How we picked a crystal by its density from crystals of two elements

The search ran over 9 crystals of two elements, looking for a density of 3.24 g/cm³ within 0.20 g/cm³. Candidates were calculated one after another with HISS in the unnamed code. This was the mean atomic mass we already knew for each candidate:

```
candidate           mean atomic mass (u)
CoNi3 (Cu3Au type)                    59
ScCo (CsCl type)                      52
ZnS (zinc blende)                     49
ScN (P4_2/mnm)                        29
PtMo3 (Pm-3n)                        121
RuO2 (rutile)                         44
V3Sn (Pm-3n)                          68
Ti5Ni3 (P4/mmm)                       52
AlNi (CsCl type)                      43
```

Earlier results for crystals of two elements showed that those with a higher mean atomic mass mostly had a higher density. We used that to guide the choice.

Our first calculation was for V3Sn and gave a density of 7.71 g/cm³.

To bring the value down, the next pick had a lower mean atomic mass. It was ScN, whose mean atomic mass was 29 u, and the result was 3.33 g/cm³.

So this crystal was the one, and the search ended.